The task is to find the pressure at which Na2Te (antifluorite) has a band gap of 3.62 eV, to within 0.03 eV. The answer is sought through G0W0@LDA calculations in ABINIT. All structures used here had first been relaxed with PBEsol. The available runs are limited to the settings 0, 2, 4 and 6 GPa.

The initial run is made at 0 GPa and gives 3.34 eV.

The search began at the end of the range. That first value was too low. So the remaining settings all lie on one side. Next comes 2 GPa, which gives 3.62 eV. That result lies within the tolerance, and the search is complete.